## ZrHf3O8 (R-3m): pressure required for a target band gap

The aim is the pressure that brings the band gap of ZrHf3O8 (R-3m) to 3.51 eV, within 0.01 eV. Calculations with LDA in SIESTA 5.4.2 answer this. Before the calculations, each structure was relaxed with r2SCAN. Calculations are available only at 0, 5, 10 and 15 GPa.

The calculation at 0 GPa comes first and gives 3.42 eV. The first run used an extreme setting and gave a value below the target, so only settings on one side remain. The next is 5 GPa, which gives 3.46 eV.

A straight line through the last two runs reaches the target at about 11.2 GPa. The nearest available setting, 10 GPa, gives 3.51 eV. The target of 3.51 eV is thus met within tolerance, after three runs.

The table below gives every run in chronological order.

| pressure (GPa) | band gap (eV) |
|---|---|
| 0 | 3.42 |
| 5 | 3.46 |
| 10 | 3.51 |